# Ga2AgSbS5 (single layer): adjusting biaxial strain in its plane to reach a given mean nearest-neighbour distance

Using VASP at the r2SCAN level, we searched for the biaxial strain in its plane giving Ga2AgSbS5 (single layer) a mean nearest-neighbour distance of 2.385 Å, within 0.001 Å. We can carry out calculations at -1, 0, +1 and +2 %, and at no other settings.

The run at 0 % comes out at 2.388 Å. The current value is too high. As stretching a crystal usually moves its atoms apart, -1 % is the sensible next step, and it gives 2.385 Å. Close enough to 2.385 Å, so the search is complete.